The search concerns 12 crystals that contain indium, and the goal is a band gap of 0.697 eV, within 0.040 eV. With PBE in GPAW 26.7.0, the candidates are calculated one at a time. Relaxation of the crystal structures had been carried out with r2SCAN before the present calculations.

Each candidate's mean atomic mass is known beforehand and appears in the table below.

```
candidate   structure  mean atomic mass (u)
AlGaInAs3          Cc                  72.7
In2AuSb         F-43m                 137.1
InAg             P3m1                 111.3
In3Ru        P4_2/mnm                 111.4
AlGaInAsP2         Cm                  58.1
Ga3InSb4        P-4m2                 101.4
In2Se3           Pnma                  93.3
Ga5InSbAs5       P3m1                  80.0
InSb         wurtzite                 118.3
YScInN3          Imm2                  48.5
InSn           P4/mmm                 116.8
AlInSbP           R3m                  73.6
```

Previous results for crystals that contain indium indicate that a higher mean atomic mass mostly comes with a smaller band gap. Candidates are chosen with this in mind. A first calculation, for In2AuSb, yields a band gap of 0.000 eV. Below the target as it is, this result calls for a crystal with a lower mean atomic mass. The choice falls on In2Se3, with 93.3 u, which gives 0.911 eV. The linear estimate from the last two results is a mean atomic mass of about 103.6 u. Closest to this among those left is Ga3InSb4 at 101.4 u, giving 0.000 eV. No further candidate remains whose mean atomic mass lies between 93.3 u and 101.4 u, the range in which the results so far and the rule of the search locate a crystal with 0.697 eV. The best approach to it was made by In2Se3, at 0.911 eV, and the search is concluded.